r2SCAN+D3(BJ) calculations in VASP 6.6.1, one candidate at a time, are used to find which of 11 crystals that contain selenium has a density of 4.791 g/cm³ to within 0.100 g/cm³. Known mean atomic mass of each candidate:

```
candidate	mean atomic mass (u)
RbZn2AsSe (I-4m2)	74.0
Ga2TeSe (P6_3mc)	86.5
InBi3Se6 (R3m)	121.6
NbMoSe4 (P-6m2)	84.1
Cd2SeO (P-4m2)	79.9
HfSeS (P3m1)	96.5
Pt4Se7S (Pm)	113.8
Ga2InTeSe2 (Cm)	90.0
Sn2SeS3 (P3m1)	68.8
Bi2Se3 (R-3m)	131.0
Hf3TeSe5 (P3m1)	117.5
```

For crystals that contain selenium, earlier results link mean atomic mass and density: where the mean atomic mass is higher, the density is mostly higher as well. This sets the order of the search.

Run 1, NbMoSe4: 6.579 g/cm³. Too high. Sn2SeS3, whose mean atomic mass is 68.8 u, is lower in mean atomic mass and gives 4.799 g/cm³. That is within the tolerance around the target of 4.791 g/cm³, so this crystal is the answer. The search took two runs.